Calculations with PBEsol in Quantum ESPRESSO are used to find the share of Ga replaced by Al that gives LiGaO2 (P4/mmm) a lattice parameter c of 3.82 Å, with a tolerance of 0.01 Å. Runs are available at 0, 33.3, 66.7 and 100 % and at no intermediate or further settings.

Starting at 100 %, the calculated value is 3.70 Å.

With the first run at the edge of the range giving too low a value, the search could only move in one direction. 66.7 % was therefore used next and gave 3.74 Å.

Drawing a straight line through the last two points puts the target near 0 %. The run at 0 %, the nearest available setting, gives 3.81 Å.

This is within the tolerance, so the search ends after three runs.

The table below records each of the runs described above in the sequence in which they were carried out.

```
share replaced (%),c (Å)
100,3.70
66.7,3.74
0,3.81
```